# Search for the biaxial strain in the (0001) plane at which ZnTe (wurtzite) reaches a target mean nearest-neighbour distance

It is to be determined at which biaxial strain in the (0001) plane the mean nearest-neighbour distance of ZnTe (wurtzite) reaches 2.605 Å, within 0.002 Å. This is answered by calculations with PBEsol in Quantum ESPRESSO. Runs are possible at the following settings only: -1.5, 0, +1.5 and +3 %.

The first run is made at 0 % and gives 2.626 Å. Because stretching a crystal usually moves its atoms apart and the current value is too high, -1.5 % is chosen for the next run. It yields 2.604 Å. This is within the tolerance around the target of 2.605 Å, and the search is ended after two runs.